# Search for a target Fermi velocity among crystals with the antifluorite structure

Which of 9 crystals with the antifluorite structure has a Fermi velocity of 8.9 ×10⁵ m/s, within 0.1 ×10⁵ m/s? To answer this, the Fermi velocity is computed with PBE, using Elk, for one candidate at a time. The atomic positions and cell shapes were optimized in advance with another method, PBEsol.

The mean atomic mass of each candidate is already known and is listed in the table below.

| candidate | mean atomic mass (u) |
|---|---|
| Zn2Au | 109.24 |
| Ti2Co | 51.56 |
| Ir2P | 138.47 |
| In2Pt | 141.57 |
| Ga2Pt | 111.51 |
| Al2Pt | 83.01 |
| Rh2P | 78.93 |
| Ga2Au | 112.14 |
| Al2Au | 83.64 |

Earlier results for crystals with the antifluorite structure show that those with a higher mean atomic mass mostly have a higher Fermi velocity. This guides the choice of candidates.

1. The search begins with Ti2Co, and the calculation gives 2.9 ×10⁵ m/s.
2. Since the result is below the target, a crystal with a higher mean atomic mass is chosen next. This is Ga2Au, whose mean atomic mass is 112.14 u, and its result is 11.3 ×10⁵ m/s.
3. Since the result is above the target, a crystal with a lower mean atomic mass is chosen next. This is Al2Au, whose mean atomic mass is 83.64 u, and its result is 10.9 ×10⁵ m/s.
4. Because the last result is too high, the search moves to a crystal with a lower mean atomic mass, namely Rh2P (78.93 u). The result is 8.9 ×10⁵ m/s.

Since this result is within the tolerance of the target value, the search among the candidates is complete.